### A screen of crystals of space group Pmn2_1 that contain selenium by longitudinal speed of sound

The aim is to find, among 10 crystals of space group Pmn2_1 that contain selenium, a crystal with a longitudinal speed of sound of 4.053 km/s within 0.070 km/s. Candidates are calculated one after another with PET-MAD-S 1.6 in UPET 0.3.1. Earlier calculations give the volume per atom for every candidate, as shown in the table.

| candidate | volume per atom (Å³) |
|---|---|
| IrTeSe | 22.0 |
| Ag3PSe4 | 24.3 |
| Al2SeS | 24.7 |
| Mg2GaAgSe4 | 25.7 |
| HgCdSe2 | 29.3 |
| Ag3AsSe4 | 25.2 |
| OsTeSe | 21.0 |
| InCuSe2 | 24.6 |
| MoTeSe | 21.7 |
| Mg2GaAgSe2S2 | 23.9 |

The choice here is guided by earlier results for crystals of space group Pmn2_1 that contain selenium: a larger volume per atom mostly comes with a lower longitudinal speed of sound.

The first candidate is Ag3AsSe4, and its longitudinal speed of sound comes out as 3.017 km/s. Since the value is too low, we turn to IrTeSe, with a smaller volume per atom of 22.0 Å³. The result is 4.092 km/s. This crystal meets the target within the tolerance, which ends the search after two runs.